This search looked among 13 films that contain silver for one with a work function of 8.8 eV, within 0.1 eV. Candidates were calculated one after another using PBEsol in VASP. The table below lists the mean nearest-neighbour distance of the candidates, taken from earlier calculations.

```json
[
  {"candidate": "AgPt(11-20)", "crystal structure": "R-3m", "film": "9.7 Å", "mean nearest-neighbour distance (Å)": 2.706},
  {"candidate": "Li2AgF6(100)", "crystal structure": "P4_2/mnm", "film": "7.1 Å", "mean nearest-neighbour distance (Å)": 1.890},
  {"candidate": "MgAg3(111)", "crystal structure": "Cu3Au type", "film": "7.1 Å", "mean nearest-neighbour distance (Å)": 2.871},
  {"candidate": "MgCd2Ag9(111)", "crystal structure": "–", "film": "7 Å, Cd at the surface", "mean nearest-neighbour distance (Å)": 2.877},
  {"candidate": "InAgTeS(11-20)", "crystal structure": "R3m", "film": "5.9 Å", "mean nearest-neighbour distance (Å)": 2.616},
  {"candidate": "AgAuSn(100)", "crystal structure": "I4mm", "film": "3.7 Å", "mean nearest-neighbour distance (Å)": 2.756},
  {"candidate": "Ag2PdSn(100)", "crystal structure": "Pmn2_1", "film": "9.4 Å", "mean nearest-neighbour distance (Å)": 2.793},
  {"candidate": "InAgO2(10-10)", "crystal structure": "R-3m", "film": "5.7 Å", "mean nearest-neighbour distance (Å)": 2.029},
  {"candidate": "Ag2Au5Pd3(11-20)", "crystal structure": "–", "film": "7 Å, Ag at the surface", "mean nearest-neighbour distance (Å)": 2.783},
  {"candidate": "AlCu2Ag2(110)", "crystal structure": "I4mm", "film": "4.2 Å", "mean nearest-neighbour distance (Å)": 2.513},
  {"candidate": "NiCu2Ag(100)", "crystal structure": "I-4m2", "film": "5.5 Å", "mean nearest-neighbour distance (Å)": 2.536},
  {"candidate": "AlAg(11-20)", "crystal structure": "WC type", "film": "8.8 Å", "mean nearest-neighbour distance (Å)": 2.688},
  {"candidate": "Ag2PdO2(010)", "crystal structure": "Immm", "film": "4.5 Å", "mean nearest-neighbour distance (Å)": 2.121}
]
```

For films that contain silver, earlier results indicated that the work function is mostly smaller where the mean nearest-neighbour distance is larger. This was used to pick candidates. The first candidate was AgPt(11-20), with a work function of 4.7 eV. This was too low, so a crystal with a smaller mean nearest-neighbour distance came next: Li2AgF6(100), with a mean nearest-neighbour distance of 1.890 Å. It gave 8.8 eV. This crystal satisfied the target within the tolerance, and no further candidates were checked.